Aim: among 14 crystals that contain bismuth, find one with a band gap of 1.68 eV, within 0.07 eV. Candidates are calculated one by one with PW91 in FLEUR MaX-R8.1. The structures had been relaxed beforehand with PBE+D3(BJ). Known in advance for every candidate is its mean atomic mass, given here.

```
candidate,mean atomic mass (u)
BiSbTe2S (R3m),123.60
Bi4Se3S3 (P2/m),116.90
Bi2Se3 (R-3m),130.97
BiAsTe2 (P3m1),134.78
Bi2Te2S (R3m),141.04
BiSe (P-3m1),143.98
NbBi2SbI2 (P-6m2),147.74
BiSeCl (Pnma),107.80
Bi2S3 (R-3m),102.83
Bi2SeSCl2 (Pmc2_1),99.98
BiSCl (Pnma),92.16
TaBi2SbI2 (P-6m2),162.41
ScBiTe2S (R3m),108.24
BiPTe2 (P3m1),123.79
```

In earlier results for crystals that contain bismuth, the band gap was mostly smaller where the mean atomic mass was higher. This rule, limited to crystals that contain bismuth, informs the selection.

First candidate: BiSbTe2S. It gives 0.18 eV.

The result falls short. Choosing a lower mean atomic mass leads to Bi2SeSCl2 (99.98 u), which gives 1.70 eV.

Target met: Bi2SeSCl2 gives 1.70 eV. The search took two runs.